## C4S3Cl4 (P-1): setting the minimum direct gap by adjusting the pressure

The question was at which pressure the minimum direct gap of C4S3Cl4 (P-1) reaches 1.480 eV, to within 0.010 eV. I've tried to answer it with LDA calculations in CP2K 2026.2. I should mention that the crystal structures were relaxed beforehand with r2SCAN+D3(BJ), not with the method used here. Bear in mind that the only settings available for runs are 0, 1.5, 3 and 4.5 GPa.

To begin with I did a run at 0 GPa and got 1.585 eV. The first run used a setting at one end of the range, and its result was too high. That leaves only the settings on one side, so I tried 3 GPa next, which gave 1.389 eV. A linear estimate from the last two points puts the target at roughly 1.6 GPa, so the next run was at 1.5 GPa, the closest available setting, giving 1.474 eV. That falls within the tolerance, so no further runs were needed.